This section determines the biaxial strain in the (001) plane that gives MgSb2O6 (P4_2/mnm) a density of 5.29 g/cm³, within 0.02 g/cm³, from PBE calculations in CP2K. The available settings are limited to -1.5, 0, +1.5 and +3 %.

A first run at 0 % gives a value of 5.52 g/cm³. So far the result is too high. From physics, stretching a crystal usually lowers its density. This points to +1.5 %, and the run gives 5.40 g/cm³.

The last two runs define a straight line that meets the target at about +2.9 %. We therefore calculate at +3 %, the nearest option, which gives 5.28 g/cm³. The result meets the target of 5.29 g/cm³ within the tolerance, so the search stops after three runs.